A scan over the pressure to reach a wanted density for Zn2TeSe (P-4m2)

For Zn2TeSe (P-4m2), we look for the pressure at which the density comes to 5.741 g/cm³ within 0.020 g/cm³. All runs use Stillinger-Weber and are done in LAMMPS 22 Jul 2025. Runs can be done at 0, 2, 4 and 6 GPa, but not at any setting in between or beyond.

At 0 GPa, the first result is 5.461 g/cm³.

Physics helps here: pressure raises the density. As the current value is too low, we move to 4 GPa. The result is 5.729 g/cm³.

This lies within the tolerance, and we stop here after two runs.